For Sc3SnB (Pm-3m), the aim is to locate the strain along [111] under uniaxial stress at which the transverse strain equals -0.44 % within 0.04 %. The runs below were done with PET-OMat-S in UPET 0.3.1. Calculations for this entry are available only at -2, -1, +1 and +2 %.

The first run, at -2 %, gives 0.44 %. The value so far is too high, and since a crystal that is stretched in one direction usually shrinks across it, the next setting to try is +1 %, which gives -0.22 %. A linear estimate from the last two results puts the target near +2.0 %, so the next run is at +2 %, the closest setting available, and gives -0.43 %. With this the result falls inside the tolerance, so no further runs are needed.